MgZn2SeS2 (P3m1): setting the c-axis lattice thermal conductivity at 300 K with the biaxial strain in the (0001) plane

The question here is at which biaxial strain in the (0001) plane the c-axis lattice thermal conductivity at 300 K of MgZn2SeS2 (P3m1) reaches 8.78 W/(m K), within 0.05 W/(m K). We answer it with PET-OMat-S calculations in UPET 0.3.1. The available settings are limited to -1, -0.5, 0, +0.5 and +1 %.

At 0 %, the first calculation yields 9.38 W/(m K). Since the value is too high and one run shows no direction, we add a run at +1 %. It comes out at 8.77 W/(m K). This is close enough to the target, and no further runs are needed. An interpolation between the runs puts exactly 8.78 W/(m K) at about +0.984 %.